This section identifies a crystal among 10 crystals that contain gallium whose shear modulus equals 66.7 GPa within 3.0 GPa. Each candidate is calculated in turn with r2SCAN in the unnamed code. For each candidate, the formation energy is known from earlier calculations, as the following table shows.

```
candidate	structure	formation energy (eV/atom)
TiGa2Ag	P-6m2	-0.196
GaBO3	R-3c	-2.344
GaInAs2	R3m	-0.392
ScAl3Ga2N6	P3m1	-1.296
GaAg2BTe4	I-4	-0.098
ScGaSi2O7	C2	-2.987
NbGaPb2O6	Amm2	-2.056
GaInSe3	R32	-0.550
Sc7Ga5Ge6O30	P1	-2.608
GaAs	zinc blende	-0.461
```

The choice of candidates follows a trend seen in earlier results for crystals that contain gallium. In these, a higher formation energy usually comes with a lower shear modulus.

We start with NbGaPb2O6 and obtain a shear modulus of 40.9 GPa. A lower formation energy should raise the result, so we calculate ScGaSi2O7, with -2.987 eV/atom, and find 77.7 GPa. From a straight line through the two most recent results, the target corresponds to a formation energy of about -2.709 eV/atom. The closest remaining crystal is Sc7Ga5Ge6O30 (-2.608 eV/atom), with a result of 65.7 GPa. This makes it the crystal sought, and the search stops here.